In this section I look for the biaxial strain in the (0001) plane that brings the band gap of Ga3InSe3S (P3m1) to 0.279 eV, within 0.020 eV, with calculations done in VASP 6.6.1 at the PBE+D3(BJ) level. Only the settings 0, +0.75, +1.5 and +2.25 % were available for the runs.

The first run, at 0 %, gives 0.681 eV. Run one used an end setting and came out too high. That leaves settings on one side only. Next is +1.5 %, which gives 0.404 eV. From a linear estimate based on the last two runs, the target should be reached at about +2.18 %. Running at the nearest available setting, +2.25 %, gives 0.291 eV. Since this result lies within the tolerance, the search was complete after three runs.

For reference, every run from this search is collected in the following table, in the order they were made.

| strain (%) | band gap (eV) |
|---|---|
| 0 | 0.681 |
| 1.5 | 0.404 |
| 2.25 | 0.291 |